Among 11 crystals of space group Cmm2, we search for one whose formation energy equals -1.78 eV/atom to within 0.08 eV/atom. Each candidate is calculated in turn with PBE in the unnamed code. Each candidate's volume per atom is known from earlier calculations. These values are shown below.

<table>
<tr><th>candidate</th><th>volume per atom (Å³)</th></tr>
<tr><td>SiGeSn2O8</td><td>10.6</td></tr>
<tr><td>HfTiW2O8</td><td>11.6</td></tr>
<tr><td>HfTi2VO8</td><td>11.1</td></tr>
<tr><td>NbIr2RuO8</td><td>11.2</td></tr>
<tr><td>BaZrAg2Te4</td><td>35.6</td></tr>
<tr><td>Y2Al3In3N8</td><td>14.3</td></tr>
<tr><td>ZrFe3Mo3Si6</td><td>14.4</td></tr>
<tr><td>Zn3CdTe2Se2</td><td>28.0</td></tr>
<tr><td>NbWMo2</td><td>16.4</td></tr>
<tr><td>HfSiGeSnO8</td><td>10.8</td></tr>
<tr><td>SrZrAg2Se4</td><td>25.9</td></tr>
</table>

Earlier results for crystals of space group Cmm2 show that those with a larger volume per atom mostly have a higher formation energy. This trend guides the choice among the candidates.

For Zn3CdTe2Se2, the first candidate, the calculated formation energy is -0.55 eV/atom. This is too high, so a crystal with a smaller volume per atom is chosen next: NbWMo2, with a volume per atom of 16.4 Å³. It gives -0.05 eV/atom. The result for NbWMo2 moved away from the target, against the rule of thumb, so the volume per atom is evidently not all that matters. The search continues. Since the value is too high, we move to a crystal with a smaller volume per atom, namely SiGeSn2O8 at 10.6 Å³. Its result is -1.77 eV/atom. This crystal is therefore the one being looked for, and the search stops.